### Selection among crystals of space group P3m1 by heat capacity at 300 K

Among 11 crystals of space group P3m1, a crystal is sought whose heat capacity at 300 K is 20.56 J/(K·mol of atoms) ± 0.20 J/(K·mol of atoms). Candidates are calculated one by one with PET-OMAD-S in UPET.

Values of mean atomic mass, already known for all candidates, are as follows.

| candidate | mean atomic mass (u) |
|---|---|
| AlGa3P4 | 45 |
| Al2PN | 25 |
| InAlSb2 | 96 |
| Si7Ge | 34 |
| ZnBeS2 | 35 |
| ScGaN2 | 36 |
| MgZnTe2 | 86 |
| MgZnSeS | 50 |
| AlIn2Sb3 | 104 |
| MgZn2Se3 | 65 |
| Zn2CdTeSe2 | 88 |

The choice is guided by earlier results for crystals of space group P3m1, in which a higher mean atomic mass was mostly accompanied by a higher heat capacity at 300 K. Calculation begins with AlIn2Sb3, which gives 23.93 J/(K·mol of atoms). Too high. Next: MgZnSeS, with a lower mean atomic mass (50 u). Result: 22.93 J/(K·mol of atoms). Since the value lies above the target, Al2PN is chosen for its lower mean atomic mass of 25 u. It yields 19.15 J/(K·mol of atoms). A straight line through the last two results puts the target at a mean atomic mass of about 34 u. Of the crystals left, Si7Ge comes nearest, with 34 u, and gives 20.54 J/(K·mol of atoms). With this result the crystal matches the target of 20.56 J/(K·mol of atoms) within the tolerance, and the search stops.